This report tracks a search: we vary the strain along [100] under uniaxial stress for HfTa2NbC4 (Cmmm) until its volume per atom reaches 11.54 Å³ within 0.02 Å³, calculating with PET-OMat-S in UPET 0.3.1. At present the workflow accepts just the settings -3, -1.5, 0, +1.5 and +3 %.

Our first run uses -3 % and returns 11.38 Å³. The result so far is too low. Since stretching a crystal usually gives it more volume, the search moves to 0 %, which gives 11.55 Å³. The result matches 11.54 Å³ within the tolerance, and the search stops after two runs. If we interpolate between the runs, exactly 11.54 Å³ falls at about -0.18 %.